### Finding a target bulk modulus among crystals that contain tellurium

This part of the data set asks which of 13 crystals that contain tellurium has a bulk modulus of 62.87 GPa, within 1.00 GPa. The bulk modulus is calculated for one candidate at a time with HSE06 in the unnamed plane-wave code. Listed below is the mean nearest-neighbour distance for each candidate, known from calculations carried out earlier.

```
candidate           mean nearest-neighbour distance (Å)
MgHgTe2 (I-42d)                                   2.809
Mg6TeSe5 (C2/m)                                   2.705
Mg2Cd2TeS3 (Cm)                                   2.523
MgCdTe2 (P-4m2)                                   2.810
MgTe (R3m)                                        2.798
CdTe (R3m)                                        2.841
Zn2AlAuTe4 (I-42m)                                2.653
Mg2Cd2Te3S (Cm)                                   2.657
Zn2AlAgTe4 (I-42m)                                2.658
La4TeSO4 (Cmmm)                                   2.588
Ga2CuAgTeSe3 (P1)                                 2.484
Zn3Be3TeSe5 (Cm)                                  2.319
Al2CdTe4 (P-42m)                                  2.672
```

Among crystals that contain tellurium, earlier results suggest that the bulk modulus mostly falls as the mean nearest-neighbour distance rises. The search uses this to choose the next candidate. La4TeSO4 is calculated first, with a result of 74.21 GPa. The last result is too high, so a crystal with a larger mean nearest-neighbour distance is next: Mg6TeSe5, whose mean nearest-neighbour distance is 2.705 Å. It gives 62.59 GPa. This crystal fits the search, and no further candidates are needed.